**Finding the biaxial strain in the (0001) plane at which W2Mo2Se5S3 (P3m1) reaches a given density**

In this exercise we look for the biaxial strain in the (0001) plane at which W2Mo2Se5S3 (P3m1) has a density of 8.06 g/cm³, within 0.02 g/cm³. The calculations are done with PET-OMAD-S+D3(BJ) in UPET 0.3.1. We are restricted to the settings -1.6, -0.8, 0, +0.8 and +1.6 %, and no other runs can be performed.

The first run, at 0 %, gives 8.16 g/cm³. So far the value is too high. Since stretching a crystal usually lowers its density, the next setting should lie on the side that corrects this, and we therefore try +1.6 %, which gives 7.97 g/cm³.

Drawing a straight line through the last two results, we expect the target near +0.84 %. We therefore run at +0.8 %, the closest setting available, and obtain 8.07 g/cm³. So +0.8 % is the answer, with a value of 8.07 g/cm³, reached after three runs.